The maximum zone-centre phonon frequency without LO shift of TiSe2 (CdI2 type) as a function of biaxial strain in the (0001) plane

For TiSe2 (CdI2 type), the biaxial strain in the (0001) plane is sought at which the maximum zone-centre phonon frequency without LO shift equals 330 cm⁻¹ within a tolerance of 1 cm⁻¹. The maximum zone-centre phonon frequency without LO shift is calculated with PBE+D3(BJ) using GPAW. Calculations are available only at -3.6, -2.4, -1.2 and 0 %.

The search begins at 0 %, where the result is 313 cm⁻¹.

A value that is too low at the very edge of the range leaves only one direction open. Accordingly, -1.2 % is tried next, with a result of 321 cm⁻¹.

A linear estimate from the last two runs places the target at about -2.5 %. The run is made at -2.4 %, the nearest available setting, and gives 327 cm⁻¹.

The result approached the target without reaching it, so the search continues in the same direction. At -3.6 % the value is 330 cm⁻¹.

This satisfies the tolerance. The search therefore ends, having required four runs in total.

All runs are listed in the following table in the order of their execution.

| strain (%) | max. phonon at Γ, no LO shift (cm⁻¹) |
|---|---|
| 0 | 313 |
| -1.2 | 321 |
| -2.4 | 327 |
| -3.6 | 330 |